The task is to find the volume per atom at which Ta (Pm-3m) has a pressure of 27 GPa, give or take 2 GPa. We use LDA in the unnamed code and try one setting after another. Only 17.01, 17.783, 18.557 and 20.876 Å³ are available as settings for the runs, and any answer must be chosen from among them.

A first run at 18.557 Å³ gives us 7 GPa.

With a value that is too low, we can use what physics tells us to pick the next setting. In this case a smaller volume means a higher pressure, which points toward 17.01 Å³, and that setting gives 27 GPa. This is close enough to 27 GPa to count as a match, so no further runs are needed. In total we made two runs.